Candidates: 17 crystals that contain nickel. Target: a density of 8.992 g/cm³, within 0.200 g/cm³. Method CHGNet 0.3.0, code the chgnet package, one candidate per run.

For all candidates, the mean atomic mass is known beforehand:

| candidate | mean atomic mass (u) |
|---|---|
| ScNi2Si2 (I4/mmm) | 43.70 |
| MgNiBi (half-Heusler) | 97.33 |
| NiPtSi2 (Pmc2_1) | 77.49 |
| Mn2CoNi (P4/mmm) | 56.88 |
| NbNi3 (I4/mmm) | 67.25 |
| Ti2NiIrSi2 (Pmn2_1) | 67.14 |
| ErNi2Si2 (I4/mmm) | 68.16 |
| NiCu2 (I4/mmm) | 61.93 |
| Co2NiRhP2 (P-62m) | 56.90 |
| Na2Ni3SbO8 (R-3m) | 33.70 |
| Co2NiMo2 (I4/mmm) | 73.69 |
| Fe3Ni (Cu3Au type) | 56.56 |
| LuNi2B2C (I4/mmm) | 54.33 |
| TiZn3NiSiO8 (R3m) | 32.77 |
| Ni2SeS (P-6m2) | 57.10 |
| YNi2Ge2 (I4/mmm) | 70.31 |
| Ba4FeNiO8 (Pc) | 56.56 |

In earlier results for crystals that contain nickel, the density is mostly higher when the mean atomic mass is higher. This is used to choose the next candidate.

1. First calculated: Ti2NiIrSi2, at 7.932 g/cm³.
2. Too low. The next choice is NiPtSi2, whose mean atomic mass is higher at 77.49 u. It yields 9.271 g/cm³.
3. From the last two points, a linear estimate points to a mean atomic mass of roughly 75.33 u. Co2NiMo2, with 73.69 u, is the nearest candidate left. Its result is 9.587 g/cm³.
4. With Co2NiMo2, the result went the wrong way, so the mean atomic mass is not all that counts. The search goes on from here. Since the value is above the target, a candidate with a lower mean atomic mass follows: NbNi3, at 67.25 u. Result: 8.977 g/cm³.

It matches the target of 8.992 g/cm³. Search complete after four runs.